Task: find the pressure at which ZrSi2O6 (C222) has a lattice parameter c of 5.96 Å (tolerance 0.01 Å). Calculations are run with PBEsol in VASP 6.6.1. Runs are possible only at the following settings: 0, 2, 4 and 8 GPa.

Starting at 0 GPa, a value of 6.01 Å is found. The value so far is too high. Since pressure usually shortens the lattice parameters, the next setting was taken on the side this indicates: 2 GPa, which gave 5.98 Å. By a straight line through the two latest results, the target lies at about 3.3 GPa. The run at 4 GPa, nearest to it, gives 5.96 Å. The result lies within the tolerance of the target, so the search was ended after three runs.